Which biaxial strain in its plane gives SrZrTe6 (single layer) the mean nearest-neighbour distance we want?

The task is to find the biaxial strain in its plane at which SrZrTe6 (single layer) has a mean nearest-neighbour distance of 3.137 Å, within 0.001 Å, using PBE calculations in CP2K. Runs are possible at 0, +1.2, +2.4 and +3.6 %, and at no other settings.

The search opens at +3.6 %, with a result of 3.148 Å.

The result so far is too high, and physics points the way: stretching a crystal usually moves its atoms apart. Moving accordingly to +1.2 % gives 3.137 Å. With that, the target of 3.137 Å is met within the tolerance after two runs.